# Finding the share of Se replaced by Te that gives GeSn2Se6 (single layer) a target density of states near the Fermi level

The aim is to find the share of Se replaced by Te that brings the density of states near the Fermi level of GeSn2Se6 (single layer) to 0.47 states/eV per atom, with a tolerance of 0.03 states/eV per atom. Runs were done with PBE in GPAW. Calculations can be carried out at 33.3, 50, 83.3 and 100 % only.

Starting at 50 %, the result is 0.39 states/eV per atom. Too low a value is obtained. To find the direction, a further run was made at 100 %, with a result of 0.59 states/eV per atom. A linear estimate from the last two runs puts the target at about 70 %. The closest setting available, 83.3 %, was used and gives 0.53 states/eV per atom. The search ends without a match. The settings 50 % and 83.3 % are neighbours and bracket the target of 0.47 states/eV per atom, yet both results lie outside the tolerance. 83.3 % comes closest, giving 0.53 states/eV per atom, and linear interpolation places the target at about 69 %.